**The strain along [100] under uniaxial stress at which SiGe3O8 (C2/m) reaches a target volume per atom**

The task: find the strain along [100] under uniaxial stress at which SiGe3O8 (C2/m) has a volume per atom of 9.01 Å³, to within 0.01 Å³. We compute with PBEsol in GPAW. Only -2.4, -1.6, -0.8 and 0 % are available as settings for the runs.

The first run, at 0 %, gives 9.09 Å³.

We know that stretching a crystal usually gives it more volume. With the current value too high, this points to −1.6 %, which yields 9.03 Å³.

Through the last two results, a straight line hits the target near −2.13 %. At −2.4 %, the nearest setting we can use, we get 9.00 Å³.

That is close enough to the target 9.01 Å³, and the search ends. It takes three runs in total.